Which of the 13 crystals of space group R3m that contain silver has an elastic constant C13 of 94.00 GPa? A result within 1.00 GPa is accepted, and the elastic constant C13 is obtained for each candidate separately from EAM calculations in LAMMPS.

Earlier calculations give the mean nearest-neighbour distance of the candidates, which is tabulated below.

| candidate | mean nearest-neighbour distance (Å) |
|---|---|
| Cu2AgPt | 2.60 |
| CoCu2Ag | 2.57 |
| TiAl2Ag | 2.88 |
| NiCu2Ag | 2.57 |
| Co2CuAg | 2.54 |
| AlCu2Ag2 | 2.66 |
| AlCu3Ag | 2.66 |
| CoCu2Ag2 | 2.64 |
| AlCu2Ag | 2.63 |
| Al2CuAg | 2.74 |
| Al3Cu3Ag | 2.66 |
| Cu4Ag3Pt | 2.62 |
| Al3NiAg | 2.74 |

Earlier results for crystals of space group R3m that contain silver show that those with a larger mean nearest-neighbour distance mostly have a lower elastic constant C13. This is used to guide the choice of the next candidate.

A first calculation is made for Al2CuAg, giving 78.45 GPa. As the result is too low, Cu4Ag3Pt is taken next, its mean nearest-neighbour distance of 2.62 Å being smaller. The calculation gives 83.44 GPa. Since the result falls short of the target, the next candidate should have a smaller mean nearest-neighbour distance. CoCu2Ag is chosen (2.57 Å), and 92.07 GPa is obtained. The value lies below the target. A candidate with a smaller mean nearest-neighbour distance is therefore needed, and Co2CuAg, with 2.54 Å, is calculated, giving 93.57 GPa. The search is concluded here, as this crystal gives the required value.